One candidate at a time, PBE runs in VASP look for a crystal among 10 films with (010) faces that contain phosphorus with a minimum direct gap of 0.367 eV, within 0.050 eV. From earlier calculations, the candidates have the following mean nearest-neighbour distances:

```
candidate        crystal structure                   film  mean nearest-neighbour distance (Å)
AlGa2P2N(010)                    –  7 Å, P at the surface                                 2.05
Al2InP3(010)                  Imm2                 12.0 Å                                 2.39
Ga3SbP2(010)                  Imm2                 18.2 Å                                 2.43
In3SbP2(010)                  Imm2                 13.1 Å                                 2.62
AlGa3As2P2(010)                 Cm                  8.0 Å                                 2.39
AlGa4P5(010)                  Imm2                  9.7 Å                                 2.36
In3AsP2(010)                  Imm2                 19.2 Å                                 2.58
AlGa3AsP3(010)                  Cm                  3.9 Å                                 2.32
AlIn4SbP4(010)                  Cm                  6.3 Å                                 2.52
Ga3SbAsP(010)                   Cm                  4.1 Å                                 2.40
```

Earlier results for films with (010) faces that contain phosphorus show that a larger mean nearest-neighbour distance mostly goes with a smaller minimum direct gap, which guides the choice.

First up is In3AsP2(010), at 0.562 eV. This is too high. The next candidate should have a larger mean nearest-neighbour distance. In3SbP2(010), at 2.62 Å, gives 0.392 eV. This crystal fits the target, so the search stops here.